### Setting the volume per atom of Gd2CuO4 (I4/mmm) by variation of strain along [001] under uniaxial stress

Task: find the strain along [001] under uniaxial stress at which Gd2CuO4 (I4/mmm) has a volume per atom of 12.94 Å³ (tolerance 0.01 Å³). Calculations are run with PET-OMat-S in UPET 0.3.1. Only the settings -1.5, -1, -0.5 and 0 % are available for calculation.

Run 1, at 0 %: 13.03 Å³.
Because stretching a crystal usually gives it more volume, and the value obtained so far is too high, the search was moved to -0.5 %. This run gave 12.98 Å³.
By a straight line through the two latest results, the target lies at about -0.90 %. The run at -1 %, nearest to it, gives 12.94 Å³.
This meets the target of 12.94 Å³ within the tolerance. No further runs were made.